**Searching crystals of four elements for a given shear modulus**

One of 13 crystals of four elements is to be found whose shear modulus is 31.7 GPa, to within 4.0 GPa. PET-OMat-S+D3(BJ) calculations in UPET treat one candidate at a time. Known mean nearest-neighbour distances of the candidates, from earlier calculations:

```
candidate	structure	mean nearest-neighbour distance (Å)
Al7Sb3As3P	P1	2.47
Mg3Zn3Te5Se	P31m	2.62
Ga2In4Se3S3	Cm	2.55
In4SbAs2P	Aem2	2.63
GaIn3Se2S2	Pm	2.51
HfPtSe2S2	Pm	2.48
AlGa4InN6	R3	1.94
Cs2V2I3Br3	P-6m2	2.96
Mg2ZnSi3N6	Cm	1.78
YSc3Al2N6	C2	2.10
Rb2Au2I3Cl3	P1	2.63
Al5Ga3Sb7As	P1	2.60
GaInTeSe	Pm	2.59
```

Earlier results for crystals of four elements show that those with a larger mean nearest-neighbour distance mostly have a lower shear modulus. This guides the choice.

1. First candidate: Rb2Au2I3Cl3, with 3.3 GPa.
2. Since the value is too low, the next candidate has a smaller mean nearest-neighbour distance: HfPtSe2S2, with 2.48 Å. Result: 23.8 GPa.
3. A linear estimate puts the target at a mean nearest-neighbour distance of about 2.42 Å. Al7Sb3As3P, at 2.47 Å, is the nearest remaining candidate and gives 35.7 GPa.

With this result the target 31.7 GPa is met, and this crystal is the answer.